# Choice of a crystal with a prescribed maximum zone-centre phonon frequency without LO shift from crystals of space group I-4

Which of 16 crystals of space group I-4 comes to a maximum zone-centre phonon frequency without LO shift of 416.05 cm⁻¹, within 8.00 cm⁻¹? Calculations with r2SCAN in the unnamed code, made one candidate at a time, answer this.

The mean nearest-neighbour distance of each candidate is known from earlier calculations and is listed in the following table.

```
candidate   mean nearest-neighbour distance (Å)
LiAl2AgS4                                2.3200
NaGa2AgTe4                               2.7023
MgCdGe2P4                                2.3884
GaCuSiSe4                                2.3306
YV2GaO8                                  1.7982
Al4GaAs5                                 2.4570
Cu2GePbS4                                2.3518
AlGaCdSe4                                2.4417
Na2AlGaS4                                2.3891
Zn4BeSe5                                 2.3479
MgCdSn2P4                                2.5311
Li2GaInS4                                2.3461
ZnAl2Se4                                 2.4099
MgCdPb2P4                                2.5684
MgCdPb2Sb4                               2.8498
GaAgSiSe4                                2.3596
```

The choice was guided by earlier results for crystals of space group I-4, in which a larger mean nearest-neighbour distance mostly came with a lower maximum zone-centre phonon frequency without LO shift.

I began with LiAl2AgS4, which gave 441.38 cm⁻¹. With the result too high, a larger mean nearest-neighbour distance was called for, and GaAgSiSe4 (2.3596 Å) came next, giving 420.11 cm⁻¹. The calculation for GaAgSiSe4 gave 420.11 cm⁻¹, which meets the target of 416.05 cm⁻¹.